We calculate the uniaxial stress of Ti2NiIrSi2 (P2_1/m) with r2SCAN in the unnamed plane-wave code at several values of the strain along [001] under uniaxial stress until it equals 1.819 GPa within 0.400 GPa. Only the settings -1.5, -0.75, +0.75 and +1.5 % are available for runs.

First, at +1.5 %, the result is 3.704 GPa.

So far the value is too high, and more stretching needs more tensile stress. This points to -0.75 %, giving -1.887 GPa.

The last two runs, joined by a straight line, point to about +0.74 %. At +0.75 %, the closest available, the result is 1.911 GPa.

This meets the target: +0.75 % gives 1.911 GPa, after three runs.